**Screening crystals of space group R3c by formation energy**

Which of 10 crystals of space group R3c has a formation energy of -0.620 eV/atom, within 0.070 eV/atom? I calculate the formation energy with PBEsol in VASP 6.6.1, one candidate at a time.

The mean atomic mass of each candidate is already known and is listed below.

\begin{tabular}{lr}
\hline
candidate & mean atomic mass (u) \\
\hline
TiFeO3 & 30.34 \\
RuSbO3 & 54.17 \\
FeSbSe3 & 82.90 \\
VMnO3 & 30.78 \\
ZrZnO3 & 40.92 \\
NiSnO3 & 45.08 \\
AlFeO3 & 26.16 \\
Li3BiTe3 & 87.51 \\
VAgS3 & 51.00 \\
K3SbSe4 & 69.37 \\
\hline
\end{tabular}

Earlier results for crystals of space group R3c show that those with a higher mean atomic mass mostly have a higher formation energy. I use this to guide my choice. For RuSbO3, the first crystal I calculate, the result is -1.009 eV/atom. The value falls short of the target, so I move to K3SbSe4, whose mean atomic mass of 69.37 u is higher. The calculation gives -0.829 eV/atom. A linear estimate based on the last two results points to a mean atomic mass of about 87.02 u. With 87.51 u, Li3BiTe3 is the closest candidate left. It gives -0.647 eV/atom. With this crystal I have found the one with -0.620 eV/atom, after three runs in all.